AlGaIn2O6 (Cm): locating the biaxial strain in the (100) plane that yields a chosen minimum direct gap

Using PBEsol in ABINIT, runs on AlGaIn2O6 (Cm) are made at several values of biaxial strain in the (100) plane until the minimum direct gap comes to 1.687 eV, within 0.020 eV. Only the settings 0, +1.5, +3 and +4.5 % were available for the calculations.

The initial run at 0 % returned 1.838 eV. Because the first run was made at the extreme setting and its result was too high, the search can proceed in one direction only. The run at +3 % followed and gave 1.677 eV. This result falls within the accepted tolerance around the target of 1.687 eV. No further setting was tested.